At what pressure does the density of KHgCl3 (cubic perovskite) come to 4.134 g/cm³, within 0.010 g/cm³? To answer this, we carried out r2SCAN calculations with GPAW 26.7.0. Runs could be performed only at 0, 0.5, 1 and 2 GPa.

The search begins at 0 GPa, with a result of 3.924 g/cm³. At this point the value is too low. It is known that pressure raises the density. Following this, we chose 1 GPa, which gives 4.032 g/cm³. Fitting a straight line to the last two points gives an estimate of about 1.94 GPa. The next run is at the nearest available setting, 2 GPa, and gives 4.129 g/cm³. With this, the target of 4.134 g/cm³ is met within the tolerance, and the search is finished after three runs.